In this protocol the formation energy of 10 crystals that contain tin is calculated one crystal after the other with PBEsol in GPAW until one of them reaches -1.989 eV/atom within 0.100 eV/atom.

The starting point is the mean nearest-neighbour distance of the candidates, taken from earlier calculations and given in the following table.

```
candidate	structure	mean nearest-neighbour distance (Å)
MoSn2	P6_222	2.877
SiGeSnPb	Pmm2	2.640
ZrHfSn2O6	P4/mmm	2.228
BaSnP2O8	P-3m1	1.695
HfSnPb2O6	Fm-3m	2.210
CuPd2Sn	P-6m2	2.599
Si7Sn3	Imm2	2.428
CuAu3Sn4	C2/m	2.716
TiSnS4	I-4m2	2.424
AgAuPdSn	Pmn2_1	2.856
```

Since earlier results for crystals that contain tin show a higher formation energy mostly accompanying a larger mean nearest-neighbour distance, this relation serves as a guide in the search.

We begin with TiSnS4, and the calculation gives -0.698 eV/atom.

Because the last result is too high, we move to HfSnPb2O6, whose mean nearest-neighbour distance of 2.210 Å is smaller. The calculation yields -1.998 eV/atom.

The crystal therefore matches the target within the tolerance and is the one the search was looking for.